The aim here is to find the strain along [110] under uniaxial stress at which TaO2F (P4/mmm) has a volume per atom of 15.076 Å³ to within 0.007 Å³. We address this with PBEsol in GPAW. Runs are available at -1.5, -0.75, 0, +0.75 and +1.5 % and at no other settings.

At 0 %, the starting point, the result is 15.150 Å³. The value so far is too high. Since stretching a crystal usually gives it more volume, the next run moved to -0.75 %, which gave 15.116 Å³.

Following a straight line through the two most recent runs, we expect the target around -1.63 %. At -1.5 %, the nearest available setting, we obtain 15.080 Å³. The result falls within the tolerance, so this setting is the one we keep.

For reference, every run discussed so far is collected below in the order it was made.

```
strain (%)  volume per atom (Å³)
0                         15.150
-0.75                     15.116
-1.5                      15.080
```